### Films that contain silicon: screening by ionisation energy

This record asks which of 10 films that contain silicon has an ionisation energy of 6.774 eV, to within 0.100 eV. The ionisation energy is calculated for one candidate at a time with r2SCAN in VASP. Previous calculations supply the band gap of each candidate, shown in the table that follows.

| candidate | crystal structure | film | band gap (eV) |
|---|---|---|---|
| MgSiAs2(110) | I-42d | 6.3 Å | 0.61 |
| MgSiO3(11-20) | R3c | 9.7 Å | 4.35 |
| TiSiC2(11-20) | P3m1 | 9.7 Å | 1.15 |
| CdSiSbN(11-20) | P3m1 | 7.8 Å | 1.30 |
| TiSiO4(010) | Pmc2_1 | 15.3 Å | 3.54 |
| ZrSiC2(11-20) | R3m | 6.6 Å | 0.93 |
| Al2Si2O7(001) | C2/c | 13.2 Å | 5.46 |
| ZnSi2SnO6(001) | C2/c | 10.2 Å | 3.20 |
| Si2Ge3Sn(010) | Imm2 | 18.2 Å, H-capped | 0.71 |
| Si2GeSnC2(010) | Cm | 3.4 Å | 1.56 |

Among films that contain silicon, a larger band gap has mostly gone with a higher ionisation energy in earlier results. The search used this as a guide.

Starting with MgSiAs2(110), the calculated ionisation energy is 5.256 eV.

As the result falls short of the target, the next candidate has a larger band gap. ZnSi2SnO6(001) (3.20 eV) yields 6.231 eV.

Draw a straight line through the last two results. It reaches the target near a band gap of 4.64 eV. The closest remaining candidate is MgSiO3(11-20) (4.35 eV), and it gives 6.760 eV.

The search ends with this crystal, whose result is within the tolerance.